**A target ionisation energy among films that contain tin**

Which of 12 films that contain tin has an ionisation energy of 7.825 eV? A deviation of up to 0.100 eV is accepted. The ionisation energy is computed with r2SCAN in VASP, for one crystal after another. The structures used here come from a prior relaxation with PBE. For each candidate, the band gap is already known from earlier calculations. The table shows these values.

```json
[
  {"candidate": "Mg4SnPb(110)", "crystal structure": "–", "film": "10 Å, Sn at the surface", "band gap (eV)": 0.326},
  {"candidate": "GeSnTeS(010)", "crystal structure": "Cm", "film": "8.4 Å", "band gap (eV)": 1.006},
  {"candidate": "CdSnO3(100)", "crystal structure": "C2/m", "film": "17.4 Å", "band gap (eV)": 1.126},
  {"candidate": "Sn3Te2Se(11-20)", "crystal structure": "P-3m1", "film": "8.9 Å", "band gap (eV)": 0.788},
  {"candidate": "Ge2SnTe3(010)", "crystal structure": "Cm", "film": "8.6 Å", "band gap (eV)": 0.788},
  {"candidate": "PtSnSe4(110)", "crystal structure": "Imma", "film": "8.2 Å", "band gap (eV)": 0.451},
  {"candidate": "SnS(010)", "crystal structure": "Pnma", "film": "6.0 Å", "band gap (eV)": 0.978},
  {"candidate": "Sn2SeS(100)", "crystal structure": "Pmn2_1", "film": "8.2 Å", "band gap (eV)": 1.175},
  {"candidate": "SnO2(001)", "crystal structure": "Pbcn", "film": "5.3 Å", "band gap (eV)": 1.218},
  {"candidate": "Rb2SnF6(11-20)", "crystal structure": "P-3m1", "film": "9.3 Å", "band gap (eV)": 5.743},
  {"candidate": "SnSe2(001)", "crystal structure": "Fd-3m", "film": "8.3 Å", "band gap (eV)": 0.585},
  {"candidate": "Si2Sn(010)", "crystal structure": "Imm2", "film": "18.6 Å, H-capped", "band gap (eV)": 0.687}
]
```

The choice of candidates is guided by earlier results for films that contain tin. In these, the ionisation energy is mostly higher when the band gap is larger. Sn3Te2Se(11-20) is calculated first. It gives 4.721 eV. The result lies below the target. The search moves to a larger band gap. The next candidate is Rb2SnF6(11-20), with 5.743 eV. It yields 8.631 eV. This result is too high. The next candidate therefore has a smaller band gap. It is SnO2(001), with a band gap of 1.218 eV. Its result is 7.690 eV. The search ends without a match. The results so far and the search rule place the wanted band gap between 1.218 eV and 5.743 eV. None of the untried candidates has a value in that range. The closest result was for SnO2(001), with 7.690 eV.